# Ge7Sn (R3): locating the biaxial strain in the (0001) plane that yields a chosen mean nearest-neighbour distance

Target for this series: a mean nearest-neighbour distance of 2.5546 Å for Ge7Sn (R3), within 0.0020 Å, by adjusting the biaxial strain in the (0001) plane. Calculations are done with PBE in GPAW. Calculations could be carried out only at the following settings: 0, +1.2, +2.4 and +3.6 %.

At 0 %, the result was 2.5235 Å. It is known that stretching a crystal usually moves its atoms apart. As the present value is too low, the search moved to +2.4 %, which gave 2.5471 Å. A linear estimate from the last two results places the target near +3.2 %. The run at +3.6 %, the closest setting available, gave 2.5587 Å. No available setting gives a result within the tolerance. The two settings on either side of the target of 2.5546 Å are +2.4 % and +3.6 %, and the closer of them is +3.6 %, which gave 2.5587 Å. Linear interpolation between their results indicates a setting of about +3.2 %.

The following table lists the runs in the order of their execution.

| strain (%) | mean nearest-neighbour distance (Å) |
|---|---|
| 0 | 2.5235 |
| 2.4 | 2.5471 |
| 3.6 | 2.5587 |